Among 10 point defects in crystals that contain selenium, we seek a defect formation energy of 0.55 eV, allowing a deviation of 0.10 eV. Calculations with PBE+D3(BJ) in the unnamed plane-wave code proceed one candidate at a time. Previous calculations provide the maximum shift of a host atom of all candidates, and the following table summarizes them.

```
candidate,crystal structure,defect,max. shift of a host atom (Å)
WMo3Se6S2,Cm,"Se vacancy (site 5 of 6), cell of 23 atoms",0.06
Se,P3_121,"Se vacancy, cell of 26 atoms",0.15
In4TeSe2S,P3m1,"Se-on-S antisite (site 1 of 2), cell of 48 atoms",0.06
In2TeSe,Cm,"Te vacancy (site 1 of 4), cell of 31 atoms",0.94
Hf2TeSe2S,Pm,"S-on-Se antisite (site 2 of 2), cell of 24 atoms",0.02
GeSn2Se5S,Cm,"Se-on-Ge antisite, cell of 36 atoms",0.10
Nb2Se3S,P3m1,"B interstitial, cell of 25 atoms",0.14
Zr2SeS3,P3m1,"Se-on-S antisite (site 3 of 3), cell of 54 atoms",0.03
GaIn3Se3S,P3m1,"S-on-Se antisite (site 3 of 3), cell of 32 atoms",0.03
ZrTeSe,P3m1,"Te vacancy, cell of 26 atoms",0.28
```

Among point defects in crystals that contain selenium, a larger maximum shift of a host atom mostly goes with a higher defect formation energy, as earlier results show. The search uses this relation to choose its candidates. For the S-on-Se antisite in Hf2TeSe2S, our first candidate, the calculation yields -0.54 eV. This result is too low, so we turn to a crystal with a larger maximum shift of a host atom: the Te vacancy in ZrTeSe, whose maximum shift of a host atom is 0.28 Å. It gives 2.58 eV. A straight line through the last two results puts the target at a maximum shift of a host atom of about 0.11 Å. Among the remaining candidates, the Se-on-Ge antisite in GeSn2Se5S comes nearest (0.10 Å), and it gives 0.82 eV. The value lies above the target. We therefore choose the Se-on-S antisite in Zr2SeS3, with a smaller maximum shift of a host atom of 0.03 Å, and obtain 0.55 eV. Here the result agrees with the target of 0.55 eV, which identifies this crystal as the one sought.